**Finding the share of Se replaced by S that gives TaSe2 (CdI2 type) a desired mean nearest-neighbour distance**

For TaSe2 (CdI2 type), the share of Se replaced by S is sought at which its mean nearest-neighbour distance comes to 2.550 Å, within 0.006 Å, by means of PBE+D3(BJ) calculations performed with VASP. Calculations are available only at 0, 25, 50, 75 and 100 %, so the answer can be given only in terms of these settings.

The search begins at 75 %, where the calculation yields 2.488 Å. With the value too low and only one point available, it is unclear which way the setting should move, so a further run is made at 25 %, where the result is 2.553 Å. This falls within the tolerance around the target of 2.550 Å, so the search closes after two runs.